## Search among crystals that contain nickel for a given mean nearest-neighbour distance

Target: a mean nearest-neighbour distance of 2.3059 Å, within 0.0100 Å, among 11 crystals that contain nickel. Each candidate is calculated in turn with PBE in VASP.

The candidates, with their known mean atomic mass:

```
candidate             mean atomic mass (u)
NbNiWSi6 (I4mm)                       56.0
Ni2Cu3AgSn2 (R3m)                     81.7
NiSi (P6_3/mmc)                       43.4
CoNi3PdPt3 (Pmm2)                    115.8
FeCoNi2Si8 (Cm)                       38.1
HfTiNi2Si4 (Pm)                       57.0
LuNi2B2C (I4/mmm)                     54.3
AlNi12Si2Ge (I4/mmm)                  53.8
Ga2Ni6B (P-62m)                       55.8
MnFeCoNi (Pmmm)                       57.1
Ni3Sn2Sb2 (C2/m)                      93.9
```

Among crystals that contain nickel, a higher mean atomic mass has mostly gone with a larger mean nearest-neighbour distance in earlier results. The search uses this as a guide.

First, CoNi3PdPt3 is calculated: 2.6046 Å. Too high, so we move to a lower mean atomic mass: Ni3Sn2Sb2, with 93.9 u, gives 2.5945 Å. The value is above the target. A candidate with a lower mean atomic mass, MnFeCoNi at 57.1 u, gives 2.4756 Å. Since the value exceeds the target, FeCoNi2Si8 follows, with a lower mean atomic mass (38.1 u) and a result of 2.3100 Å. This lies within tolerance, so this crystal is the one sought.